For Al2SiO5 (P-1), the pressure is sought at which the minimum direct gap equals 6.063 eV within 0.010 eV. The search uses LDA as implemented in GPAW 26.7.0. Structural relaxation was carried out separately, with r2SCAN, before the present calculations were run. Runs may be carried out at 0, 1.5, 3 and 4.5 GPa, and at no other settings.

At 1.5 GPa, the starting point, the result is 5.911 eV. That is too low, but which way to go is not yet known from one run. A trial at 3 GPa gives 5.991 eV.

The last two points, joined by a straight line, meet the target at around 4.3 GPa. Taking the nearest available setting, 4.5 GPa, the result is 6.069 eV. With this the target of 6.063 eV is met to within tolerance, and no further runs are needed.